For ZnCN2 (I-42d) I look for the share of Zn replaced by Mg that brings the lattice parameter c to 5.53 Å, give or take 0.01 Å, using PET-OMat-S in UPET. I can only run the calculations at 0, 25, 50, 75 and 100 %.

Starting point: 0 %, giving 5.42 Å.

My first run was at one end of the range of settings, and its value came out too low. That leaves only settings on one side, so I ran 25 % next. It gives 5.46 Å.

The linear estimate from the last two runs is about 69 %. Nearest setting available: 75 %. Result: 5.53 Å.

This is close enough to 5.53 Å, and the search ends.